Which of these 9 films that contain gallium reaches an electron affinity of 3.6 eV, within 0.1 eV? Candidates are calculated singly with r2SCAN+D3(BJ) in VASP. Before these calculations, the crystal structures were relaxed with r2SCAN. From earlier calculations, the candidates have the following values of band gap.

```json
[
  {"candidate": "AlGa2As3(11-20)", "crystal structure": "P3m1", "film": "10.0 Å", "band gap (eV)": 1.091},
  {"candidate": "AlGaSbAs(11-20)", "crystal structure": "R3m", "film": "6.3 Å", "band gap (eV)": 0.358},
  {"candidate": "Ga2InSbAs2(11-20)", "crystal structure": "P3m1", "film": "6.4 Å", "band gap (eV)": 0.554},
  {"candidate": "Ga3AlN4(010)", "crystal structure": "Cm", "film": "7.9 Å", "band gap (eV)": 2.326},
  {"candidate": "Al3GaIn2As3P3(010)", "crystal structure": "Cm", "film": "18.2 Å", "band gap (eV)": 1.451},
  {"candidate": "GaInSbP(11-20)", "crystal structure": "P3m1", "film": "6.3 Å", "band gap (eV)": 0.504},
  {"candidate": "Al2GaSb2As(100)", "crystal structure": "Imm2", "film": "10.7 Å", "band gap (eV)": 0.949},
  {"candidate": "Ga3In2As4P(11-20)", "crystal structure": "R3m", "film": "8.2 Å", "band gap (eV)": 1.410},
  {"candidate": "GaIn2SbAs2(010)", "crystal structure": "Imm2", "film": "6.4 Å", "band gap (eV)": 0.478}
]
```

Earlier results for films that contain gallium show that a larger band gap mostly goes with a smaller electron affinity. This guides the choice. First, GaIn2SbAs2(010). Its electron affinity comes out as 4.2 eV. To bring the value down, we choose a larger band gap. Al3GaIn2As3P3(010) has 1.451 eV and gives 4.0 eV. Since the value is too high, Ga3AlN4(010) follows, its band gap being larger at 2.326 eV. It yields 3.6 eV. This is the crystal sought, found after three runs.